Finding the number of layers that gives ZrAsBr (P3m1) a chosen energy above the bulk

The aim here is an energy above the bulk of 0.47 J/m² for ZrAsBr (P3m1), to within 0.01 J/m², by adjusting the number of layers. Each trial is a calculation with PBE+D3(BJ) in VASP. The calculations can only be carried out at a fixed set of settings, namely 1, 2, 3 and 5 layers.

We begin at 5 layers, which gives 0.49 J/m². The first run already used a setting at one end of the available range, and its result came out too high. That leaves only settings on one side to try, so the next run uses 3 layers. It gives 0.46 J/m². That result lies within the tolerance, and the search ends here, after two runs.